The aim was to find the share of Ni replaced by Fe at which the net spin moment per atom of Ni3C (R-3c) reached 1.11 μB, within 0.04 μB. This was done with PBEsol calculations in the unnamed code. The calculations were restricted to the settings 33.3, 66.7, 83.3 and 100 %, and no other values were accessible.

The first run, at 33.3 %, gave 0.56 μB. Since the first run was at the limit of the range and gave too low a value, every remaining candidate lay on one side of it. The following run used 66.7 % and returned 0.85 μB. Drawing a straight line through the last two results placed the target near 97 %. The closest setting available was 100 %, and it gave 1.29 μB. A linear estimate from the last two runs put the target at about 86 %, so the next run was made at the nearest available setting, 83.3 %. It gave 1.08 μB. The search was therefore finished, having reached 1.11 μB within the tolerance.